## Finding a target lattice parameter a for NaI (rock salt) by varying the share of I replaced by H

We want to find the share of I replaced by H at which NaI (rock salt) has a lattice parameter a of 6.439 Å, allowing 0.070 Å either way. Each run is a calculation with MS2 in GPAW 26.7.0. Runs are available at 0, 25, 50, 75 and 100 % and at no other settings.

We start at 100 % and get 4.768 Å. The value from the first run, made at the end of the range, is too low. The remaining settings all lie on one side, so 50 % comes next. It yields 6.020 Å. From a linear estimate through the last two runs we get about 33 %, so we run at the nearest available setting, 25 %. It gives 6.268 Å. A linear estimate from the last two runs points to about 8 %. The nearest setting available is 0 %, and there the result is 6.447 Å. That is within the tolerance, and no further runs are needed.

To close this part, the following table gathers all the runs in the order they were carried out.

```
share replaced (%)  a (Å)
100                 4.768
50                  6.020
25                  6.268
0                   6.447
```